Exercise: find the biaxial strain in the (010) plane for which the volume per atom of TiTaNb2O8 (Pm) equals 11.335 Å³ to within 0.020 Å³. We use r2SCAN, as implemented in VASP. Only the settings -1.6, -0.8, 0, +0.8 and +1.6 % are available for the calculations.

We begin at 0 %. The result is 11.524 Å³.

Physics helps here: stretching a crystal usually gives it more volume. The current value is too high. So we move to -1.6 %. Its result is 11.335 Å³. The tolerance is met. The search took two runs.